Determination of the pressure at which TaN (WC type) attains a specified mean nearest-neighbour distance

Calculations with PBEsol in GPAW are carried out at several values of the pressure until the mean nearest-neighbour distance of TaN (WC type) lies within 0.001 Å of 2.212 Å. Runs can be performed only at 0, 3, 6, 9 and 12 GPa.

The search begins at 12 GPa, which gives 2.195 Å. It is known that pressure usually brings the atoms closer together. With the current value too low, the appropriate next setting is therefore 6 GPa, giving 2.206 Å. Linear estimation from the last two runs suggests 2.7 GPa. Taking the nearest available setting, 3 GPa, one obtains 2.212 Å. That result lies within the tolerance, and the search is complete.